The question here is the biaxial strain in the (001) plane at which the volume per atom of Si2Ge2SnC (Cm) comes to 19.188 Å³, within 0.050 Å³. It is answered by calculations with r2SCAN in VASP. Calculations can be done at -1.2, 0, +1.2 and +2.4 % and at no other setting.

A first calculation at +2.4 % yields 19.496 Å³. It is known that stretching a crystal usually gives it more volume. With the current value too high, the search continues at 0 %, which yields 18.854 Å³. A straight line through the two latest results crosses the target near +1.2 %. The closest available setting is +1.2 %, and it yields 19.171 Å³. This is within the tolerance, and the search ends.